Among 12 crystals of four elements, we calculate the maximum zone-centre phonon frequency without LO shift of one candidate at a time with PBE in GPAW, looking for one within 20 cm⁻¹ of 392 cm⁻¹. From previous calculations, the candidates have these values of bulk modulus:

```
candidate	bulk modulus (GPa)
GaCd2CuS4 (I-42m)	63.18
VW2Si4Ge2 (Fmmm)	189.91
Zn2HgTe2S (P3m1)	43.78
Ba2TiNbO6 (Fm-3m)	163.10
Al2InSbAs2 (I-4m2)	54.49
Zn2CdTeSe2 (P3m1)	47.58
ZnHgTeSe (Pmm2)	43.48
AlGaBiP (Pmm2)	53.48
Ba2ZrSnO6 (P4/mmm)	144.61
NaAgBrCl (R3m)	27.99
Al4SbAsP2 (Cm)	67.84
SrTi2PbO6 (Fm-3m)	172.39
```

Among crystals of four elements, a higher bulk modulus has mostly gone together with a higher maximum zone-centre phonon frequency without LO shift in earlier results. That helps decide which candidate to try.

The first candidate is Zn2CdTeSe2, with a maximum zone-centre phonon frequency without LO shift of 214 cm⁻¹.

That falls short of the target, which points to a higher bulk modulus. The choice is Al4SbAsP2, with a bulk modulus of 67.84 GPa, and it comes out at 407 cm⁻¹.

That matches the target of 392 cm⁻¹, so this crystal is the one the search was after.